# The volume per atom of HfNiGe2 (Pmn2_1) as a function of biaxial strain in the (100) plane

The aim here is to find the biaxial strain in the (100) plane at which the volume per atom of HfNiGe2 (Pmn2_1) reaches 15.64 Å³, within 0.05 Å³. The calculations use PET-OMAD-S in UPET. Calculations were possible only at -3, -1.5, 0, +1.5 and +3 %.

Our first run is at -3 %, and it comes out at 15.14 Å³. The value so far is too low. Since stretching a crystal usually gives it more volume, the next setting should lie on the side that corrects this, so we try -1.5 %, which gives 15.40 Å³. A straight line through the last two runs reaches the target at about -0.1 %. The nearest available setting is 0 %, which gives 15.65 Å³. The result is within the tolerance, so the search is complete after three runs in total.